### A crystal with a chosen substitution energy from among tin-doped crystals

The question here is which of 11 tin-doped crystals has a substitution energy of 1.6 eV, within 0.2 eV. The substitution energy is calculated with PET-OMat-S in UPET, for one candidate at a time. Previous calculations have already established the distance to the site's neighbours of the candidates, and these values are listed here.

```
candidate   crystal structure                                                               defect  mean distance to neighbours (Å)
ScAl3N4                  Pmm2                                           Sn-doped, cell of 32 atoms                            2.076
GaAlAs2                Pmn2_1                                           Sn-doped, cell of 32 atoms                            2.653
Si4GeC3                 P-43m                                           Sn-doped, cell of 32 atoms                            2.273
GaP                  wurtzite                                           Sn-doped, cell of 36 atoms                            2.524
ScSbTe2Se                   –                                    Sn-doped, sheet, cell of 35 atoms                            2.959
Ge3N4                   Fd-3m                                           Sn-doped, cell of 28 atoms                            2.130
Ga2Ag2TeS3                 C2                                           Sn-doped, cell of 32 atoms                            2.632
GaCuI4                    I-4                                           Sn-doped, cell of 30 atoms                            2.942
LaMgGa                  P-62m                                           Sn-doped, cell of 27 atoms                            3.316
SrAuAs                   Cmcm  Sn-doped, +3% biaxial strain in the (10-10) plane, cell of 24 atoms                            2.701
Al2Ga3N5                   Cm                                           Sn-doped, cell of 30 atoms                            2.070
```

Earlier results for tin-doped crystals show that those with a larger distance to the site's neighbours mostly have a lower substitution energy. This guides the choice among the candidates.

We begin with Sn-doped SrAuAs, for which the calculation gives 0.7 eV.

As the last result is too low, we move to Sn-doped Si4GeC3, whose distance to the site's neighbours is smaller at 2.273 Å, and obtain 1.6 eV.

This is the crystal that was sought, and the search ends here.